## Candidates among crystals of space group Pmmn for a required mean nearest-neighbour distance

A mean nearest-neighbour distance of 2.16 Å, to within 0.02 Å, is sought among 14 crystals of space group Pmmn. One candidate at a time is calculated with PBE in VASP 6.6.1.

Known values of the mean atomic mass are given for all candidates in the following table.

| candidate | mean atomic mass (u) |
|---|---|
| AlCo | 43 |
| ScTiN2 | 30 |
| Hf2SiC | 99 |
| InBN2 | 38 |
| Ti2SiC | 34 |
| ZrTiN2 | 42 |
| IrRu | 147 |
| TiNi2Ge | 59 |
| CrNi3 | 57 |
| Pd4SiGe | 88 |
| Zr2SiC | 56 |
| ZrHfSi2 | 81 |
| CuRh | 83 |
| InAs | 95 |

For crystals of space group Pmmn, a larger mean nearest-neighbour distance has mostly been found together with a higher mean atomic mass in earlier results, and candidates are chosen on this basis.

1. For CuRh, the first candidate, a mean nearest-neighbour distance of 2.64 Å is calculated.
2. As the value lies above the target, Ti2SiC is selected, having a lower mean atomic mass of 34 u. It gives 2.19 Å.
3. By a straight line through the last two points, the target lies near a mean atomic mass of 31 u. ScTiN2, with 30 u, comes closest and gives 2.15 Å.

The target, 2.16 Å, is met by this crystal, which is therefore the one sought.